The question for Ba2ZrTiO6 (P4/mmm) is at which pressure its lattice parameter c reaches 4.0734 Å, within 0.0060 Å. We answer it with PET-OMAD-S calculations in UPET 0.3.1. Keep in mind that the calculations can only be done at 0, 4, 8, 12 and 16 GPa.

We start at 0 GPa and get 4.1033 Å. So far the result is too high. We know that pressure usually shortens the lattice parameters, so that points to 4 GPa as the next setting. It gives 4.0707 Å. That result is within the tolerance, which wraps up the search after two runs.